The task is to find, among 8 crystals that contain nitrogen, a crystal with a band gap of 0.65 eV. The tolerance is 0.09 eV. The calculations use PBEsol in VASP, one candidate at a time. For every candidate, the mean atomic mass is known beforehand. The following table gives it.

| candidate | mean atomic mass (u) |
|---|---|
| ZrTi2WN4 (P2/m) | 53.35 |
| In2BrN (R3m) | 80.89 |
| Si2SnN4 (P2_1/m) | 32.99 |
| TaN (wurtzite) | 97.48 |
| Zr3CrN4 (Pm-3m) | 47.71 |
| Zr3N2O3 (Cmcm) | 43.71 |
| YGaN2 (P-4m2) | 46.66 |
| ZrHf2W2N5 (Imm2) | 88.59 |

Earlier results for crystals that contain nitrogen help here. In them, mean atomic mass and band gap mostly move in opposite directions. The choice of candidate follows from this.

1. We start with ZrTi2WN4. The calculation gives 0.00 eV.
2. The result is too low. The search moves to a lower mean atomic mass. The next candidate is Zr3N2O3, at 43.71 u. It yields 2.80 eV.
3. By a straight line through the last two results, the target lies near a mean atomic mass of 51.11 u. We take Zr3CrN4, whose mean atomic mass of 47.71 u is closest among those left. It gives 0.00 eV.
4. A linear estimate from the last two results points to a mean atomic mass of about 46.78 u. The closest remaining candidate is YGaN2, with 46.66 u. Its result is 0.37 eV.

The closest result of the search was 0.37 eV, found for YGaN2. By the guiding rule and the values obtained, the wanted mean atomic mass lies between 43.71 u and 46.66 u. None of the untried candidates reaches that range. The search ends at this point.